Ga2In3P5 (I-4m2), band gap. Want 1.64 eV, within 0.01 eV. Will scan share of Ga replaced by Al. G0W0@PBE calculations in VASP. Relaxation was done separately, with HSE06. We can compute at 0, 25, 50, 75 and 100 % and at no other settings.

Run 1, at 75 %, gives 1.80 eV. Value too high so far. Direction unknown, so tried 50 %. Got 1.79 eV. Step helped, but too small. Continued to 25 %. Value: 1.64 eV. This meets the target of 1.64 eV. Done after three runs.

All runs so far, in the order they were made:

| share replaced (%) | band gap (eV) |
|---|---|
| 75 | 1.80 |
| 50 | 1.79 |
| 25 | 1.64 |